For Si2Sn3C3 (Amm2) I looked for the pressure that gives a lattice parameter c of 13.09 Å, accepting a deviation of up to 0.02 Å. The calculations were done with PET-OMAD-S in UPET. Runs are available only at 0, 3, 6 and 9 GPa.

A first calculation at 0 GPa yields 13.37 Å. The value so far is too high. Since pressure usually shortens the lattice parameters, I moved to 3 GPa, which gave 13.25 Å.

From the last two runs, a linear estimate points to about 7.0 GPa, so I chose 6 GPa as the nearest available setting. It gives 13.08 Å. This value is acceptable, and I stopped the search.